Searching among point defects in crystals that contain nitrogen for a prescribed change in volume per atom

The question here is which of 9 point defects in crystals that contain nitrogen has a change in volume per atom of 2.741 %, within 0.100 %. The change in volume per atom is calculated with PET-MAD-S 1.6 in UPET 0.3.1, for one candidate at a time. Previous calculations have already established the distance to the site's neighbours of the candidates, and these values are listed here.

```
candidate	crystal structure	defect	mean distance to neighbours (Å)
Sc3GaN4	R-3m	O-doped, cell of 32 atoms	2.25
HfTi2CN2	Immm	10% Bi	2.36
Lu3Sc2N5	R-3m	20% O	2.40
Zr2HfCN2	P-3m1	P-doped, cell of 24 atoms	2.44
HfTi4VN6	P3m1	16.7% O	2.21
ZrHf3N4	Imm2	16.7% Pb	2.49
Ta2AlMoN2	P4mm	S-doped, cell of 24 atoms	2.37
Ga4SbAs2N	Pmm2	Pb-doped, cell of 32 atoms	2.67
TiNbN2	P3m1	25% C	2.02
```

For point defects in crystals that contain nitrogen, earlier results suggest a simple guide: a larger distance to the site's neighbours usually comes with a larger change in volume per atom. The choice of candidates follows this rule.

For the first candidate, Lu3Sc2N5 with 20% O, the change in volume per atom is found to be 0.952 %. As the last result is too low, we move to Pb-doped Ga4SbAs2N, whose distance to the site's neighbours is larger at 2.67 Å, and obtain 2.804 %. With this value inside the tolerance, the crystal in question has been found.